### Screening films that contain fluorine by electron affinity

Among 15 films that contain fluorine, you look for an electron affinity of 9.13 eV, with a tolerance of 0.20 eV. The calculations run one by one in Quantum ESPRESSO with PBE.

We start from known values. The next table gives the mean nearest-neighbour distance of each candidate from earlier work.

\begin{tabular}{lrrr}
\hline
candidate & crystal structure & film & mean nearest-neighbour distance (Å) \\
\hline
SnF2(001) & P4\_12\_12 & 8.5 Å & 2.1091 \\
BePdF6(11-20) & R-3 & 7.2 Å & 1.7256 \\
PbF2(001) & Pnma & 11.7 Å & 2.3971 \\
Sr2NF(11-20) & R-3m & 3.8 Å & 2.3509 \\
MgNiF4(100) & Cmmm & 13.2 Å & 1.9839 \\
CaCdF4(101) & P4/mmm & 9.5 Å & 2.3556 \\
SrF2(111) & fluorite & 13.5 Å & 2.5137 \\
Ca2PbF6(10-10) & P-3m1 & 10.4 Å & 2.3005 \\
AlFeF5(100) & Immm & 5.4 Å & 1.8245 \\
BaCa2F6(010) & Immm & 8.7 Å & 2.4185 \\
Al4N3F3(100) & C2 & 12.3 Å & 1.8661 \\
CdF2(110) & fluorite & 7.7 Å & 2.3112 \\
Sr2MgZnP2F2(100) & – & 8 Å, Mg at the surface & 2.4109 \\
Ca2ClF3(11-20) & R3m & 5.9 Å & 2.2929 \\
SrCa2F6(110) & Immm & 9.8 Å & 2.3917 \\
\hline
\end{tabular}

Among films that contain fluorine, those with a larger mean nearest-neighbour distance mostly have a smaller electron affinity in earlier results, and this guides our choice.

The search begins with CdF2(110). The calculation yields an electron affinity of 4.68 eV. Too low, so you choose AlFeF5(100), whose mean nearest-neighbour distance is smaller at 1.8245 Å. The calculation gives 4.57 eV. Contrary to the rule, AlFeF5(100) moves away from the target. So the mean nearest-neighbour distance is only part of the picture, and the search goes on. To raise the value, you take BePdF6(11-20), with a smaller mean nearest-neighbour distance (1.7256 Å), and obtain 9.25 eV. The value is close enough to 9.13 eV, so this crystal is the answer.